Screening films with (001) faces that contain oxygen by electron affinity

Among 11 films with (001) faces that contain oxygen, we search for an electron affinity of 3.47 eV, with a tolerance of 0.20 eV. The electron affinity is calculated for one candidate after another, with r2SCAN in the unnamed code. The following table gives the mean nearest-neighbour distance of every candidate, taken from earlier calculations.

| candidate | crystal structure | film | mean nearest-neighbour distance (Å) |
|---|---|---|---|
| SiO2(001) | rutile | 16.2 Å | 1.722 |
| Rh2WO6(001) | P4_2/mnm | 9.0 Å | 1.912 |
| Bi2SO2(001) | Pnnm | 7.6 Å | 2.269 |
| GaInO3(001) | C2/m | 11.8 Å | 1.889 |
| Li2O(001) | Pnma | 11.7 Å | 1.898 |
| ZnGeO3(001) | Pnma | 10.0 Å | 1.898 |
| Sr3SiO(001) | Pnma | 14.1 Å | 2.645 |
| ZnMoO4(001) | P2/c | 7.3 Å | 1.816 |
| HfTiO4(001) | P2/c | 10.2 Å | 1.893 |
| SrHfO3(001) | Pnma | 8.6 Å | 2.107 |
| In2WO6(001) | P4_2/mnm | 14.5 Å | 1.964 |

For films with (001) faces that contain oxygen, earlier results show that the mean nearest-neighbour distance and the electron affinity mostly move in opposite ways. So a larger mean nearest-neighbour distance points to a smaller electron affinity. I chose candidates with this in mind. The first candidate is Li2O(001). Its electron affinity comes out as 0.86 eV. That value is too low. We move to a smaller mean nearest-neighbour distance and take SiO2(001), whose mean nearest-neighbour distance is 1.722 Å. The result is 3.54 eV. SiO2(001) meets the target of 3.47 eV with 3.54 eV. This took two runs.